MACE-MPA-0 calculations in MACE locate the biaxial strain in the (001) plane that gives MnCu2SnS4 (I-42m) a volume per atom of 20.775 Å³, within 0.010 Å³. The setup permits calculations at -0.75, 0, +0.75 and +1.5 % and at no other settings.

Starting at +0.75 %, the result is 20.689 Å³. The current result is too low, and stretching a crystal usually gives it more volume. The search therefore tries +1.5 % next and obtains 20.778 Å³. That result meets the tolerance, and the search ends after two runs. Exactly 20.775 Å³ falls at approximately +1.475 % when we interpolate between runs.